The density of Al7NiPt2Ru4 (P4mm) as a function of pressure

The aim is to find the pressure that brings the density of Al7NiPt2Ru4 (P4mm) to 9.414 g/cm³ within 0.010 g/cm³, using PBEsol calculations performed in VASP. The available runs are restricted to the settings 0, 2, 4 and 6 GPa.

The search starts at 0 GPa, where the result is 9.323 g/cm³.

It is known that pressure raises the density. With the present value too low, the appropriate next setting is 2 GPa, and it gives 9.410 g/cm³.

The value is within the tolerance of the target, so the search stops here, after two runs in total.